At which biaxial strain in the (0001) plane does Zn5TeSe2S2 (R3m) reach a density of 4.76 g/cm³, within 0.01 g/cm³? We settle this with PET-OMat-S calculations done in UPET. We can run the calculation at -0.8, 0, +0.8 and +1.6 %, but not at settings between these values.

The first run, at 0 %, gives 4.81 g/cm³. Our current value was too high. Physics helps here: stretching a crystal usually lowers its density. That fixes the side of the next setting, +0.8 %, and the run there gave 4.75 g/cm³.

This result is inside the tolerance, so the search is complete. Interpolated between the calculated points, the value 4.76 g/cm³ is reached at roughly +0.667 %.